### Screening crystals of three elements for a desired band gap

This section searches 10 crystals of three elements for one whose band gap equals 1.90 eV, allowing a deviation of 0.08 eV. Each candidate is calculated separately in VASP 6.6.1 with r2SCAN+rVV10. The crystal structures used in these calculations had previously been relaxed with PBE.

The following table lists the known mean atomic mass of each candidate.

| candidate | mean atomic mass (u) |
|---|---|
| AlCo2Si2 (P-3m1) | 40.2 |
| Zr2CS (P6_3/mmc) | 56.6 |
| Co2NiPt (Pmmm) | 92.9 |
| KSbS2 (C2/c) | 56.2 |
| Cd2SnF6 (I4/mmm) | 50.8 |
| InAg2Sb (Pmma) | 113.1 |
| HfWS5 (I4mm) | 74.7 |
| ZnSnO2 (R3m) | 54.0 |
| Mn2AsCl (P-6m2) | 55.1 |
| HfSi5N8 (R-3m) | 30.8 |

The choice of candidates draws on earlier results for crystals of three elements, which indicate that a higher mean atomic mass mostly goes together with a smaller band gap.

1. For KSbS2, the first crystal considered, the band gap comes out as 1.76 eV.
2. The result is below the target, which points to a crystal with a lower mean atomic mass. For Cd2SnF6, with a mean atomic mass of 50.8 u, the value obtained is 1.90 eV.

As this value is within the tolerance of the target, the search is concluded, and this crystal is the one sought.